**Searching crystals of three elements for the desired volume per atom**

Among 12 crystals of three elements, the one with a volume per atom of 11.707 Å³, within 0.600 Å³, was sought by calculating one candidate after another with SevenNet-l3i5 in SevenNet.

For every candidate, the table below gives the mean atomic mass, which was known beforehand.

| candidate | mean atomic mass (u) |
|---|---|
| Zr4CN3 (Cmmm) | 52.37 |
| InBiO3 (Pnma) | 74.36 |
| KMgF3 (cubic perovskite) | 24.08 |
| AlCu2Ir (Cmmm) | 86.57 |
| FePd3B2 (Fmm2) | 66.12 |
| Sn4TeS7 (R3m) | 68.91 |
| NiPdGe2 (P2_1/m) | 77.59 |
| CdNiSb4 (P2_1/c) | 109.69 |
| Cs3CuO (P6_3/mmc) | 95.66 |
| ScAlO3 (R3) | 23.99 |
| LaTiO3 (Pnma) | 46.95 |
| LuTaO4 (P-4m2) | 69.99 |

For crystals of three elements, previous results indicate that the volume per atom is mostly larger when the mean atomic mass is higher, and the search made use of this. The search begins with InBiO3, which gives a volume per atom of 14.197 Å³. Being too high, the result leads to FePd3B2, a candidate with a lower mean atomic mass of 66.12 u. Its calculation gives 11.366 Å³. This is the crystal that was sought, and the search ends here.